## Finding the biaxial strain in the (001) plane at which BaSrTe2O6 (Pm) reaches a target minimum direct gap

Target: a minimum direct gap of 2.27 eV ± 0.02 eV for BaSrTe2O6 (Pm). Runs with LDA in GPAW vary the biaxial strain in the (001) plane until the target is met. Runs are possible only at 0, +1, +2 and +3 %.

A run at +1 % opens the search with 2.11 eV.

The value is too low. To learn which way it moves, we run at +2 % as well and obtain 2.26 eV. That is within the tolerance. The search ends after two runs.